Goal: a density of 4.26 g/cm³ for SrS (rock salt), within 0.03 g/cm³, by tuning the share of Sr replaced by Ba. Calculations: PET-MAD-S 1.6 in UPET. My runs have to be done at one of 0, 25, 75 and 100 %.

The first run, at 25 %, gives 3.76 g/cm³.

The value is below the target. To find out which way to move, I ran 100 %, which gives 4.25 g/cm³.

Good enough: the result is within tolerance, and I made two runs in total.